This search concerns PdSi (Pnma). We want its mean nearest-neighbour distance to come to 2.408 Å, within 0.003 Å, by choosing the thickness of a film with (010) faces. Each setting is calculated with PET-OMAD-S in UPET. Only a fixed set of settings is available. These are 3.5, 6.9, 10.4 and 13.8 Å.

At 6.9 Å, the first run gives 2.386 Å. This value is too low. One run does not show which way to go. So we make a second run at 10.4 Å. It gives 2.400 Å. The step went in the right direction. It was not large enough. At 13.8 Å we get 2.408 Å. The value lies within the tolerance. We stop after three runs.